The question here is at which pressure the volume per atom of ScAl2GaN4 (P-42m) reaches 11.19 Å³, within 0.05 Å³. Calculations with PBEsol in VASP are used to answer it. Within this work, runs are possible at 0, 5, 10 and 15 GPa and at no other settings.

With 0 GPa as the first setting, the result is 11.61 Å³. It is known that pressure lowers the volume per atom. With the present value too high, the next run therefore uses 10 GPa, which yields 11.04 Å³.

Between 0 GPa and 10 GPa the target must be reached, so a run is made at 5 GPa, giving 11.31 Å³. Between the neighbouring settings 5 GPa and 10 GPa, the results bracket the target of 11.19 Å³ without either falling inside the tolerance. The search therefore finds no suitable setting. Closest is 5 GPa, which gives 11.31 Å³, and a straight line between the two results meets the target at about 7.2 GPa.